The question here is which of 10 crystals that contain yttrium has a volume per atom of 23.774 Å³, within 0.600 Å³. The volume per atom is calculated one candidate at a time with PET-OMAD-S in UPET. To guide the choice, the table below gives the known mean atomic mass of every candidate.

\begin{tabular}{lr}
\hline
candidate & mean atomic mass (u) \\
\hline
YRu2P2 (I4/mmm) & 70.60 \\
Cs2YAsSe (P-6m2) & 101.72 \\
Li2YSbTe4 (P2/m) & 91.87 \\
YSc2In2N5 (I4/mmm) & 47.85 \\
YSc2N3 (P-3m1) & 36.81 \\
Y2VAsO8 (I-4m2) & 35.97 \\
Y3GaIn2N6 (P4mm) & 54.18 \\
Li3YBi2 (P-3m1) & 87.95 \\
YAu2Si2 (I4/mmm) & 107.80 \\
YHfN2 (R-3m) & 73.85 \\
\hline
\end{tabular}

In earlier results for crystals that contain yttrium, crystals with a higher mean atomic mass were mostly found to have a larger volume per atom. This is taken into account when selecting the next candidate.

1. The search begins with YSc2In2N5. Its calculated volume per atom is 12.423 Å³.
2. This is too low, so a crystal with a higher mean atomic mass is next: YRu2P2, whose mean atomic mass is 70.60 u. It gives 15.229 Å³.
3. That is below the target, so we choose Li3YBi2, whose mean atomic mass of 87.95 u is higher. It gives 21.959 Å³.
4. A straight line through the last two results places the target at a mean atomic mass of about 92.63 u. The closest remaining candidate is Li2YSbTe4 (91.87 u), which gives 27.454 Å³.

The search ends here without a match. Based on the results so far and the rule that guided the search, the wanted crystal should have a mean atomic mass between 87.95 u and 91.87 u, but none of the untried candidates falls in that range. The closest result came from Li3YBi2, at 21.959 Å³.